This record covers a search among 8 crystals of space group I4_1/amd for an elastic constant C13 of 55.1 GPa within 5.0 GPa. The elastic constant C13 of each candidate was calculated individually, using PET-OMAD-S in UPET 0.3.1.

Values of volume per atom for all candidates, taken from previous calculations, were as follows.

| candidate | volume per atom (Å³) |
|---|---|
| MoB | 10.162 |
| WB | 10.285 |
| HfO2 | 13.795 |
| Sn | 26.780 |
| CrB | 8.130 |
| HfSiO4 | 10.715 |
| TiAl | 16.026 |
| HfNbC2 | 11.565 |

For crystals of space group I4_1/amd, earlier results indicated that the elastic constant C13 was mostly lower where the volume per atom was larger. The search made use of this.

A first calculation for HfO2 returned 143.4 GPa. To bring the value down, a larger volume per atom was needed. Sn, at 26.780 Å³, was calculated and returned 30.6 GPa. Since the value fell short of the target, TiAl was chosen for its smaller volume per atom of 16.026 Å³. The result was 55.6 GPa. This crystal fulfilled the target, 55.1 GPa, and the search ended after three runs.